# Locating the share of P replaced by As at which Cs4Sb3P3 (Cm) attains a required mean nearest-neighbour distance

We sought the share of P replaced by As at which the mean nearest-neighbour distance of Cs4Sb3P3 (Cm) reaches 3.0332 Å, within 0.0060 Å, using PET-OMat-S calculations in UPET. Runs are available at 0, 33.3, 66.7 and 100 % and at no other settings.

Starting at 33.3 %, we obtain 3.0105 Å. As the result lies below the target and one point alone does not show which way to proceed, we tried 0 % next, obtaining 2.9504 Å. The previous step increased the deviation from the target. The next setting, 66.7 %, lies on the opposite side and gives 3.0323 Å. As this falls within the tolerance, the search stops, having taken three runs in total.

The following table gives every run mentioned above, in the sequence in which the runs were carried out.

| share replaced (%) | mean nearest-neighbour distance (Å) |
|---|---|
| 33.3 | 3.0105 |
| 0 | 2.9504 |
| 66.7 | 3.0323 |